For TaN (WC type), the share of Ta replaced by Nb is varied until the calculated density equals 12.6 g/cm³ within 0.3 g/cm³. All runs use r2SCAN in VASP 6.6.1. Calculations are available only at the settings 0, 33.3, 66.7 and 100 %.

Starting at 66.7 %, the calculation produces 10.4 g/cm³.

The first result falls short of the target. To learn which way the value changes, a second run is made at 33.3 %, and it yields 12.7 g/cm³.

This meets the target of 12.6 g/cm³ within the tolerance, and the search concludes after two runs.

Between the runs, an interpolated estimate gives about 34.8 % as the setting for exactly 12.6 g/cm³.